### Finding the strain along [001] under uniaxial stress that gives LaNbPb2O6 (Pmm2) its desired volume per atom

Calculations with PBEsol, performed in VASP, are used to locate the strain along [001] under uniaxial stress at which LaNbPb2O6 (Pmm2) has a volume per atom of 16.96 Å³, within 0.01 Å³. Within this study, a crystal can be computed at -3, -2, -1 and 0 % only.

A first calculation at 0 % yields 17.15 Å³.

It is well established that stretching a crystal usually gives it more volume. As the current result was too high, the setting −2 % was the sensible next choice, and it returned 16.96 Å³.

That is close enough to the target of 16.96 Å³, so the search stops after two runs.